Finding the strain along [001] under uniaxial stress that gives LaTiAlPbO6 (F-43m) a chosen minimum direct gap

At what strain along [001] under uniaxial stress does the minimum direct gap of LaTiAlPbO6 (F-43m) come to 2.68 eV, within 0.01 eV? I answered this with PBEsol calculations in VASP. It should be said that runs could only be carried out at 0, +1, +2 and +3 %, and no intermediate settings were considered.

The search began with a run at 0 %, giving 2.72 eV. The first run used the setting at one end of the available range, and the value it gave was too high. This meant that only the settings on one side of it were left to try, so the next run used +1 %, which gave 2.68 eV. The result is within the tolerance of the target, so the search finished after two runs.